Tuning the refractive index at 193 nm of Ga2S3 (Cc) through the share of Ga replaced by In

The aim of this part of the work was to locate the share of Ga replaced by In for which the refractive index at 193 nm of Ga2S3 (Cc) equals 2.35 within a tolerance of 0.02. The calculations were carried out with r2SCAN (shifted to the HSE03 gap) in VASP. Since runs are possible only at 0, 25, 50, 75 and 100 %, the answer is restricted to these values.

Starting at 75 %, we obtain 2.44. With the value above the target and only one run available, we probed the dependence with a calculation at 25 %, which gives 2.63. Drawing a straight line through the last two points suggests that the target is reached at roughly 99 %. At the nearest available setting, 100 %, the calculation yields 2.36. The result is thus within the tolerance, and the search concluded after three runs in total.